### Band gap target across crystals that contain gallium

This search looks for a crystal among 10 crystals that contain gallium whose band gap comes to 0.783 eV, to within 0.080 eV. Each is calculated in turn with rSCAN in VASP. Before this step, each structure was relaxed with PBEsol. Candidates with their known mean atomic mass:

\begin{tabular}{lrr}
\hline
candidate & structure & mean atomic mass (u) \\
\hline
Ga2O3 & C2/m & 37 \\
Ga2SbP & P3m1 & 73 \\
GaIn & R-3m & 92 \\
AlGa3In2AsP5 & Cm & 58 \\
AlGa2In3N6 & Cm & 50 \\
Al2Ga2PN3 & Pm & 33 \\
CsGaSO & Pmm2 & 63 \\
GaInN2 & P-4m2 & 53 \\
Sc2GaInN4 & P4/mmm & 41 \\
ScGaInN3 & Cm & 45 \\
\hline
\end{tabular}

For crystals that contain gallium, a higher mean atomic mass has mostly gone with a smaller band gap in earlier results. That trend steers the selection.

1. Run 1, GaInN2: 0.686 eV.
2. This lies below the target. A crystal with a lower mean atomic mass is tried next: AlGa2In3N6, at 50 u. The result is 0.826 eV.

The result is close enough to 0.783 eV, so this crystal is the one. Search finished.